## Finding the biaxial strain in the (0001) plane that gives TaNbN2 (P-6m2) a chosen density

PBEsol calculations in VASP are used to find the biaxial strain in the (0001) plane at which the density of TaNbN2 (P-6m2) equals 12.24 g/cm³ to within 0.04 g/cm³. Runs are available at -3.6, -2.4, -1.2 and 0 % and at no other settings.

The first run, at 0 %, gives 11.76 g/cm³. The value obtained so far is too low. Since stretching a crystal usually lowers its density, the next run uses -1.2 %, which gives 12.00 g/cm³. The linear estimate from the last two runs is about -2.4 %. The nearest setting we can use is -2.4 %, and it gives 12.23 g/cm³. With this result inside the tolerance, we stop after three runs.